For Al2AsP (R3m), which strain along [0001] under uniaxial stress gives a density of 3.085 g/cm³, to within 0.004 g/cm³? Calculations with LDA, run in CP2K 2026.2, will tell us. Calculations can only be run at the following settings: -1.5, 0, +1.5 and +3 %.

The first run, at 0 %, gives 3.140 g/cm³.

At this stage the value is too high. We know that stretching a crystal usually lowers its density, so we move to +3 % and obtain 3.084 g/cm³. That is within the tolerance, so the search finishes after two runs.